Calculations with PBEsol in the unnamed plane-wave code locate the strain along [001] under uniaxial stress at which the volume per atom of HfTiO4 (I4_1md) comes to 11.44 Å³, accepting a deviation of 0.01 Å³. We compute this quantity only at 0, +1.2, +2.4 and +3.6 %.

Starting at 0 %, we obtain a value of 11.40 Å³. The value so far is too low. Since stretching a crystal usually gives it more volume, the next run uses +1.2 %, which gives 11.44 Å³. This result lies within the tolerance, and the search ends.